# Finding a crystal with a set band gap among crystals of space group P-4m2

The task is to find which of 13 crystals of space group P-4m2 has a band gap of 3.468 eV, within 0.200 eV. The band gap is calculated one candidate at a time with r2SCAN in VASP. What we did know from the start is the mean atomic mass of each crystal:

```
candidate	mean atomic mass (u)
NiPd2MoGe2	85
Nb5Pt2Mo	119
Ba3Ca3GaBiO2	84
Zr8N5	62
Al2GaInP4	45
GaIn3N4	59
TiSi3O8	22
Hf4Ti2SiGeO16	49
KIn3Sb2Te2	110
ScTaO4	48
Mg2Cu2SnSb	69
CsKMgSe2	71
Mg2SeS	40
```

Among crystals of space group P-4m2, a higher mean atomic mass has mostly gone with a smaller band gap in earlier results. I used that to guide the choice. The search begins with Zr8N5. Its band gap is 0.000 eV. The result is below the target. I therefore moved to a crystal with a lower mean atomic mass, namely TiSi3O8 (22 u), which gives 4.720 eV. The last two results, joined by a straight line, reach the target at a mean atomic mass near 33 u. Mg2SeS is the nearest remaining candidate, at 40 u, and comes out at 3.476 eV. This is close enough to the target of 3.468 eV, so the search ends here, after three runs.